At which biaxial strain in the (001) plane does the volume per atom of In2SiGeO7 (Cm) reach 12.73 Å³, within 0.03 Å³? We answered this with calculations using PBE in VASP. The available runs are restricted to -1.5, 0, +1.5 and +3 %, and intermediate settings were not computed.

We started at +3 %, which gives 13.28 Å³. So far the result is too high. Because stretching a crystal usually gives it more volume, the search continued with +1.5 % and obtained 13.10 Å³. By a linear estimate from the last two results the target lies near −1.6 %, so the next run was at −1.5 %, the closest available, giving 12.73 Å³. That is close enough to the target, 12.73 Å³, and the search stops here after three runs.

All of these runs are collected in the following table in the order in which they were carried out.

| strain (%) | volume per atom (Å³) |
|---|---|
| 3 | 13.28 |
| 1.5 | 13.10 |
| −1.5 | 12.73 |